### Searching crystals that contain antimony for a target band gap

Among 8 crystals that contain antimony, we want the one that reaches a band gap of 1.29 eV, within 0.10 eV. We compute the band gap with HSE06@PBE in GPAW 26.7.0, one crystal after another. The structures we start from come out of an earlier relaxation with PBEsol, not with the method used here.

Here is the mean atomic mass for all the candidates, known before we begin:

```
candidate   structure  mean atomic mass (u)
BaLiSb       P6_3/mmc                 88.68
NbSbO4           Pnna                 46.44
Li3SbO4        I4/mmm                 25.82
Ga3SbAsP         Imm2                 72.80
Al2In3SbP4         Cm                 64.41
GaBSbP           P3m1                 58.32
LiSbS2           R-3m                 48.21
Au3SbS3           R3c                115.55
```

If we look at earlier results for crystals that contain antimony, a higher mean atomic mass mostly comes with a smaller band gap. We choose the next candidate with that in mind.

We begin with Ga3SbAsP and get 1.00 eV. That is too low, so we pick a crystal with a lower mean atomic mass: Al2In3SbP4, at 64.41 u, which gives 1.06 eV. Fitting a straight line to the last two results, we land at a mean atomic mass of roughly 32.25 u. Among those left, Li3SbO4 is closest with 25.82 u, and it gives 3.62 eV. The linear estimate from our last two results points to a mean atomic mass of about 60.94 u. We take GaBSbP, nearest at 58.32 u, and get 1.25 eV. This crystal meets 1.29 eV, and we need to look no further.